## Finding the biaxial strain in the (0001) plane that gives W2Sn2Te3S5 (P3m1) a chosen volume per atom

At what biaxial strain in the (0001) plane does the volume per atom of W2Sn2Te3S5 (P3m1) reach 22.407 Å³, within 0.030 Å³? We answer this with calculations using r2SCAN+D3(BJ) in VASP. Only the following settings are available for runs: -1, -0.5, 0, +0.5 and +1 %.

At +0.5 %, the starting point, the result is 22.938 Å³. Here stretching a crystal usually gives it more volume. With the value so far too high, that places the next run at 0 %, and the result there is 22.757 Å³. The linear estimate from the last two runs is about −0.97 %. The nearest setting we can use is −1 %, and it yields 22.418 Å³. This result is close enough to the target of 22.407 Å³, and we stop here after three runs.